To find a crystal among 10 crystals that contain germanium whose band gap equals 0.49 eV within 0.10 eV, we calculated the band gap candidate by candidate using MS2 in GPAW 26.7.0. The geometries underlying these results were relaxed with r2SCAN in a preceding step. As a guide to the search, the table below lists the mean atomic mass of each candidate, which is already known.

```
candidate  structure  mean atomic mass (u)
NiRuSiGe      Pmn2_1                  65.1
Ge3N4         P6_3/m                  39.1
Si2GeSn           Cm                  61.9
Si3Ge5            Cm                  55.9
TiNiSiGe      Pmn2_1                  51.8
Zr2Si3Ge          C2                  56.6
Si5Ge          P-6m2                  35.5
SiGeO4          P2_1                  27.5
TiSi2GeO8       Imm2                  25.4
TiVNiGe       Pmn2_1                  57.5
```

For crystals that contain germanium, a higher mean atomic mass has mostly been found alongside a smaller band gap in earlier results, which informed the order in which candidates were examined.

For the first candidate, TiSi2GeO8, we obtain a band gap of 2.29 eV. As the value lies above the target, the search continued with Ge3N4, which has a higher mean atomic mass of 39.1 u and gives 2.43 eV. The value for Ge3N4 departs further from the target, against the expected trend, so the mean atomic mass evidently does not determine the outcome on its own. We nevertheless continued the search. As the value lies above the target, the search continued with Si3Ge5, which has a higher mean atomic mass of 55.9 u and gives 0.56 eV. Its value matches the target of 0.49 eV within the tolerance, so this is the crystal that was sought.